How I found the share of S replaced by Te for a chosen lattice parameter b in HfSn2SeS5 (single layer)

I searched for the share of S replaced by Te at which the lattice parameter b of HfSn2SeS5 (single layer) comes to 19.341 Å, with a tolerance of 0.100 Å, running PET-OMat-S in UPET. My runs are limited to 0, 20, 60, 80 and 100 %, with nothing in between.

First I tried 20 %. That gives 19.990 Å. This is above the target, but one run isn't enough to know where to go, so the second run was at 0 %, giving 19.390 Å. That falls inside the tolerance, and the search took two runs in total.